Selecting among crystals of space group C2/c that contain oxygen by their Young's modulus

This page records a search among 9 crystals of space group C2/c that contain oxygen for a Young's modulus of 156.91 GPa (tolerance 4.00 GPa). Each candidate was calculated individually with PBEsol as implemented in the unnamed plane-wave code.

For each candidate, the formation energy has already been calculated. These values are collected below.

```
candidate   formation energy (eV/atom)
YNbO4                            -3.25
FeTeO4F                          -1.07
SrCoGe2O6                        -1.81
Ga2GeO5                          -1.82
MgTeH2O5                         -1.38
Na2Al3AgO6                       -2.33
LaBiO4                           -2.04
Ca2In2O5                         -2.11
LaNbO4                           -3.21
```

Earlier results for crystals of space group C2/c that contain oxygen show that those with a higher formation energy mostly have a lower Young's modulus. This tendency guides the choice of the next candidate. The first candidate is Na2Al3AgO6, whose Young's modulus comes out as 182.71 GPa. The value lies above the target. Ga2GeO5, whose formation energy is higher at -1.82 eV/atom, is therefore calculated next and gives 166.39 GPa. The last two results define a straight line. It reaches the target at a formation energy of about -1.52 eV/atom. Among those left, MgTeH2O5 is closest, at -1.38 eV/atom, and gives 60.57 GPa. Linear estimate from the last two results: a formation energy of about -1.78 eV/atom. The closest remaining candidate is SrCoGe2O6, at -1.81 eV/atom. It gives 113.67 GPa. No untried candidate has a formation energy in the range from -1.82 eV/atom to -1.81 eV/atom, which is where the results so far and the guiding rule place the wanted crystal. The search therefore stops here. The nearest value obtained was 166.39 GPa, for Ga2GeO5.